We seek, among 15 crystals of three elements, a crystal with a formation energy of -1.252 eV/atom to within 0.100 eV/atom. Each candidate is calculated in turn with WC, using SIESTA.

Each candidate's mean atomic mass is known beforehand, as the following table shows.

```
candidate          mean atomic mass (u)
CuAuSn2 (P-3m1)                   124.5
NiCuO2 (R-3m)                      38.6
NaTi2O4 (spinel)                   26.1
WMoN2 (P3m1)                       77.0
FeRuS4 (P2/m)                      47.5
MnTlNi2 (Heusler)                  94.2
Mg3CdSe4 (P-43m)                   62.7
LiInO (P4/mmm)                     45.9
Zr2MoN3 (P-3m1)                    53.4
Hf4C3N (Pm-3m)                     95.5
Cu7AgO4 (R-3m)                     51.4
Hg3Te2Se (C222_1)                 156.0
SrSnO3 (R-3c)                      50.9
NiCuSn (P3m1)                      80.3
Ti3NbN4 (Pm-3m)                    36.6
```

Earlier results for crystals of three elements show that those with a higher mean atomic mass mostly have a higher formation energy as well, and this guides the choice among the candidates.

1. For the first candidate, WMoN2, the formation energy is found to be -0.460 eV/atom.
2. Being too high, this points towards a lower mean atomic mass. The candidate FeRuS4, with a mean atomic mass of 47.5 u, gives -0.805 eV/atom.
3. The value is above the target, and the next candidate is therefore NaTi2O4, whose mean atomic mass of 26.1 u is lower. Its result is -2.996 eV/atom.
4. On a linear estimate from the last two results, the target corresponds to a mean atomic mass of roughly 43.1 u. The closest remaining candidate is LiInO, at 45.9 u, which yields -1.191 eV/atom.

This meets the target -1.252 eV/atom within the tolerance, and the search among the crystals concludes after four runs.